# The band gap of CuScO2 (P6_3/mmc) as a function of biaxial strain in the (0001) plane, and where it meets the target

At what biaxial strain in the (0001) plane does the band gap of CuScO2 (P6_3/mmc) come to 2.146 eV, within 0.008 eV? Calculations with PBE in PySCF will settle this. The geometry of each crystal comes from an earlier relaxation with PBEsol. The calculations are limited to a fixed set of settings, namely -3, -2, -1 and 0 %, and no values in between are available.

The first calculation is done at 0 %. It gives 2.203 eV. With the first run at one end of the range and its value too high, there is only one direction left to search. -1 % comes next and yields 2.169 eV. Treating the last two runs as lying on a straight line, the target falls at about -1.7 %. At -2 %, the nearest available setting, we find 2.127 eV. Between the neighbouring settings -2 % and -1 % the result passes the target of 2.146 eV, yet neither run falls within the tolerance. The best we have is -2 %, which gives 2.127 eV. If we interpolate linearly, the target corresponds to about -1.5 %.